Which share of Na replaced by Ag brings Na2Se (antifluorite) to the wanted density

I searched for the share of Na replaced by Ag at which the density of Na2Se (antifluorite) is 5.752 g/cm³, give or take 0.200 g/cm³, using r2SCAN in VASP. Keep in mind that the calculations can only be done at 0, 37.5, 62.5 and 100 %.

The first run, at 37.5 %, gave 4.441 g/cm³. Too low, but with only one run I couldn't tell which way to move. A second run at 62.5 % gave 5.676 g/cm³. This lands close enough to the target of 5.752 g/cm³, and the search ended after two runs.